So for GaB2PN2 (P3m1), we're looking for the pressure where the mean nearest-neighbour distance comes out at 1.719 Å, within 0.002 Å. The runs are PBEsol, done in VASP 6.6.1. The choices are 0, 4, 8, 12 and 16 GPa. Those are the only settings we can run.

We start at 8 GPa. That gives 1.728 Å. So far the value is too high. We know that pressure usually brings the atoms closer together. So the next setting is 12 GPa. It gives 1.719 Å. That is close enough to 1.719 Å. The search is done after two runs.